# Controlling the lattice parameter a of Ba2GeTe2Se2 (P2_1/m) through the share of Te replaced by S

The aim was to find the share of Te replaced by S at which the lattice parameter a of Ba2GeTe2Se2 (P2_1/m) reached 6.746 Å within 0.040 Å. This was determined from PBEsol calculations in SIESTA. The grid of settings comprised 0, 25, 50, 75 and 100 % only.

At 50 %, the initial calculation yielded 7.136 Å. A second run was needed to determine the direction, because the value was too high. At 75 % it gave 6.866 Å. The change was in the right direction but insufficient. Continuing to 100 % gave 6.655 Å. The search ended without a suitable setting. The results for the neighbouring settings 75 % and 100 % bracketed the target of 6.746 Å, yet both lay outside the tolerance. Of the two, 100 % came closest, giving 6.655 Å, and a straight line between them reached the target at roughly 89 %.